**Looking among crystals of space group P-6m2 for one with a given density**

The question is which of 10 crystals of space group P-6m2 has a density of 5.931 g/cm³, within 0.300 g/cm³. The density is calculated with r2SCAN in VASP, one candidate at a time. For all candidates, the mean atomic mass is known beforehand:

```
candidate,mean atomic mass (u)
CuAg2Sn,99.50
PtRu9,110.47
MgMn6Ge5Sn,64.29
ScAlGa2O6,30.74
CaHgGeSb2,111.36
Al6CoAg,41.09
ZrTiVN,51.01
CsZnAs,91.07
TiMoSiGe,61.13
HfTaCu2,121.63
```

Going by earlier results for crystals of space group P-6m2, those with a higher mean atomic mass mostly have a higher density. This guides which one to try.

1. The first candidate is MgMn6Ge5Sn, and its density comes out as 7.111 g/cm³.
2. That is too high, so a crystal with a lower mean atomic mass comes next: ZrTiVN, whose mean atomic mass is 51.01 u. It gives 5.924 g/cm³.

It falls within the tolerance, so the crystal has been found.